Screening crystals of space group Pm-3m by bulk modulus

Here we go through 14 crystals of space group Pm-3m, calculating the bulk modulus of one at a time with MACE-MPA-0 in MACE 0.3.16, until one reaches 43.5 GPa within 5.0 GPa. The table below lists the mean nearest-neighbour distance of each candidate, taken from earlier calculations.

\begin{tabular}{lr}
\hline
candidate & mean nearest-neighbour distance (Å) \\
\hline
BaB6 & 1.935 \\
Mg3PbS4 & 2.744 \\
Ca3ZnO4 & 2.362 \\
Ti3AlSi & 2.472 \\
SbO & 2.338 \\
Ca4SeO3 & 2.616 \\
Ti4O & 2.223 \\
Mn3AlC & 2.077 \\
Sc3InN4 & 2.278 \\
MnCd3O4 & 2.361 \\
Li12Bi3Sb & 2.876 \\
Sr3PbO & 2.810 \\
Mg3ZnO4 & 2.139 \\
Ti3AlC & 2.249 \\
\hline
\end{tabular}

Among crystals of space group Pm-3m, a larger mean nearest-neighbour distance has in earlier results mostly gone with a lower bulk modulus, and we use this to pick the next candidate. For Ti4O, the first candidate, the bulk modulus is 141.4 GPa. We need a lower value, so we choose Sr3PbO with its larger mean nearest-neighbour distance of 2.810 Å. It gives 44.6 GPa. So this is the crystal that matches the target of 43.5 GPa, and the search ends.